Which of the crystals of space group P-3m1 has the wanted shear modulus

Which of 12 crystals of space group P-3m1 has a shear modulus of 93.27 GPa, within 6.00 GPa? We answer this by calculating the shear modulus with PET-OMat-S in UPET 0.3.1, one candidate after the other. For each candidate, the formation energy is already available from earlier calculations. The values are as follows.

| candidate | formation energy (eV/atom) |
|---|---|
| Ga2PbH2 | 0.2091 |
| Fe2Ni9Pt | -0.0717 |
| Sn2PbSe2S | -0.4709 |
| HfTi2C2N | -1.2057 |
| HfRu2N3 | -0.2630 |
| W3Mo5N8 | -0.4204 |
| Zr2VCN2 | -1.2047 |
| NiPd | 0.0789 |
| Al2PdGe2 | -0.1356 |
| Nb4AlGaC2 | -0.5422 |
| Ta4V6SiSn | -0.1939 |
| Sc5TiN6 | -1.9391 |

In earlier results for crystals of space group P-3m1, the shear modulus has mostly been lower where the formation energy is higher, so the formation energy serves as a guide for picking candidates.

Our first calculation, for Zr2VCN2, gives a shear modulus of 142.63 GPa. Since the value is too high, we pick Nb4AlGaC2, whose formation energy is higher at -0.5422 eV/atom. The calculation gives 97.34 GPa. Its result is within the tolerance, so the search stops here with this crystal as the answer.